For AuPt (WC type), the biaxial strain in the (0001) plane is sought at which the mean nearest-neighbour distance equals 2.7994 Å within a tolerance of 0.0030 Å. The calculations use r2SCAN in the unnamed code. At settings other than 0, +0.75, +1.5 and +2.25 %, no runs could be done.

A first run is made at +2.25 %. It gives 2.8630 Å.

It is known that stretching a crystal usually moves its atoms apart. With the current value too high, the search therefore moves to +1.5 %, where the result is 2.8420 Å.

A linear estimate from the last two results places the target near -0.02 %. The run is made at 0 %, the closest available setting, and yields 2.8000 Å.

The deviation from the target is now within the tolerance, and the search is concluded.